**Determination of the biaxial strain in the (0001) plane at which ZnSiO3 (R32) attains a target density**

Target: a density of 5.28 g/cm³ (tolerance 0.01 g/cm³) for ZnSiO3 (R32), adjusted through the biaxial strain in the (0001) plane. Method: rigid-ion Morse, LAMMPS 22 Jul 2025. The computed settings are restricted to -1.5, -1, -0.5 and 0 %.

A first run was made at 0 %. It gives 5.25 g/cm³.

It is known that stretching a crystal usually lowers its density. As the value so far is too low, the next run used −1 % and yielded 5.33 g/cm³.

A linear estimate based on the last two runs gives about −0.38 %. Of the available settings, −0.5 % is closest. It yields 5.29 g/cm³.

This is within the tolerance, and the search ends after three runs.